This part of the data set records a search for the share of Pt replaced by Ni that brings the distance to the site's neighbours of AgPt (WC type) to 2.8111 Å, to within 0.0020 Å, using calculations with PET-OMAD-S in UPET. Because runs are possible only at 0, 5.56, 8.33 and 12.5 %, any setting outside this list lies beyond what the data set can address.

The first run, at 12.5 %, gives 2.7688 Å.

The search began at one end of the settings, where the result turned out too low. Only one direction was left open after that, and the following run, at 8.33 %, gave 2.7708 Å.

The last step went in the right direction but not far enough, so the next run is made further on, at 5.56 %, and gives 2.7742 Å.

That step moved toward the target without reaching it. Going further in the same direction, the run at 0 % gives 2.8110 Å.

With this the search was complete, since the result is within the tolerance.